The aim was to find which of 12 crystals of three elements has a minimum direct gap of 0.95 eV to within 0.09 eV. Candidates were calculated one after another with CP2K 2026.2 at the rev-vdW-DF2 level.

The mean nearest-neighbour distance of each candidate, as known from earlier calculations, is listed in the following table.

```
candidate,mean nearest-neighbour distance (Å)
ZnSnO3 (R3c),2.0164
PbTiO3 (cubic perovskite),2.1448
SrTiO3 (P4mm),2.1042
AuBS2 (I-42d),2.0926
WMoO4 (Cm),2.0240
ZnCd3Te4 (P3m1),2.7933
ZrHf3S8 (C2/m),2.5367
PbTiO3 (P4mm),2.0181
Al5InP6 (P3m1),2.3978
LiGaO2 (R-3m),2.0597
KSnSb (P6_3mc),3.1617
CaTiO3 (P4mm),1.9980
```

Candidates were selected with the help of earlier results for crystals of three elements, which show that a larger mean nearest-neighbour distance mostly coincides with a smaller minimum direct gap.

The calculation for LiGaO2, chosen as the first candidate, yielded 3.84 eV. The result lay above the target. Accordingly, a candidate with a larger mean nearest-neighbour distance was selected, namely KSnSb (3.1617 Å), which gave 0.42 eV. The value being below the target, the next candidate was ZnCd3Te4, which has a smaller mean nearest-neighbour distance (2.7933 Å). It gave 0.43 eV. Since the value fell short of the target, ZrHf3S8, with a smaller mean nearest-neighbour distance of 2.5367 Å, was calculated next, yielding 0.88 eV. With 0.88 eV, ZrHf3S8 satisfies the target of 0.95 eV, and the search was concluded after four runs.